**Selecting from crystals that contain ruthenium by density of states near the Fermi level**

Which of 12 crystals that contain ruthenium has a density of states near the Fermi level of 0.344 states/eV per atom, to within 0.030 states/eV per atom? We calculate the density of states near the Fermi level with PBEsol in GPAW 26.7.0, one candidate at a time.

As a guide, the following table lists the mean atomic mass of each candidate, which is known beforehand.

| candidate | mean atomic mass (u) |
|---|---|
| ScRuBi2O6 (R3) | 66.0 |
| Co3Ru (P6_3/mmc) | 69.5 |
| TaRuSn2O6 (Fm-3m) | 61.5 |
| PtRu5 (P-3m1) | 116.7 |
| NiRuSi4 (R-3m) | 45.4 |
| RuSnS4 (Cmmm) | 58.0 |
| CoRu (P-3m1) | 80.0 |
| NiRuMo (C2/m) | 85.2 |
| TaRu2 (cubic Laves) | 127.7 |
| CoRuB2 (P2_1/m) | 45.4 |
| Ti3Ta2CuRu4 (P4mm) | 97.3 |
| RuSnPb2O6 (I4/m) | 73.0 |

For crystals that contain ruthenium, previous results suggest that the density of states near the Fermi level is mostly higher where the mean atomic mass is higher. The choice is guided by this. For the first candidate, NiRuMo, the calculation gives 1.066 states/eV per atom. The value exceeds the target, so we turn to a crystal with a lower mean atomic mass. For NiRuSi4, at 45.4 u, the result is 0.345 states/eV per atom. That matches 0.344 states/eV per atom within the tolerance, so this crystal is the one sought, found after two runs.